Selection from crystals of two elements on the basis of mean nearest-neighbour distance

We require a crystal, from 15 crystals of two elements, whose mean nearest-neighbour distance is 2.8460 Å (tolerance 0.0600 Å). Each candidate is calculated in turn with the unnamed code at the PBEsol+SOC level. Known values of mean atomic mass for the candidates are as follows.

```
candidate   structure  mean atomic mass (u)
HgTe        rock salt                   164
GeTe        rock salt                   100
GeSn            I-4m2                    96
Li3Bi           Fm-3m                    57
CaB6            Pm-3m                    15
LaB6            Pm-3m                    29
Li2O            Pn-3m                    10
TaAl3          I4/mmm                    65
BaSn3      Cu3Au type                   123
Ag2O            Pn-3m                    77
ZrO2         P4_2/nmc                    41
YSn3       Cu3Au type                   111
PtGe            I-4m2                   134
WO3         ReO3 type                    58
TiO2         P4_2/nmc                    27
```

The selection draws on earlier results for crystals of two elements, in which a higher mean atomic mass has mostly been accompanied by a larger mean nearest-neighbour distance.

1. ZrO2 was calculated first and gives 2.0734 Å.
2. This is below the target, so a crystal with a higher mean atomic mass was chosen next: GeSn, whose mean atomic mass is 96 u. It gives 2.8218 Å.

This crystal meets the requirement, and no further candidates need checking.